# Searching crystals of two elements for a wanted volume per atom

The task is to find, among 15 crystals of two elements, a crystal whose volume per atom is 29.49 Å³ to within 0.80 Å³. The volume per atom is computed with HF in VASP, one crystal after another. For each candidate we already have the mean atomic mass, which is shown here.

```
candidate    structure  mean atomic mass (u)
InP        zinc blende                 72.90
InAs              Amm2                 94.87
SiO          CsCl type                 22.04
SiTe            P6/mmm                 77.84
MgO        zinc blende                 20.15
ZnO          CsCl type                 40.69
BaS          rock salt                 84.70
SrO          rock salt                 51.81
BeTe       zinc blende                 68.31
BP         zinc blende                 20.89
BeS        zinc blende                 20.54
NbSi         CsCl type                 60.50
CdO          rock salt                 64.20
AlN           wurtzite                 20.49
NiO        zinc blende                 37.35
```

In earlier work on crystals of two elements, crystals with a higher mean atomic mass mostly had a larger volume per atom. We rely on this trend, within crystals of two elements, to pick the next candidate. For MgO, the first crystal we calculate, the volume per atom is 11.79 Å³. As the value falls short of the target, the next candidate is chosen with a higher mean atomic mass. This is SiTe (77.84 u), which yields 24.68 Å³. The result is below target, so InAs, with a higher mean atomic mass of 94.87 u, is next. It gives 29.77 Å³. So this is the crystal we were looking for.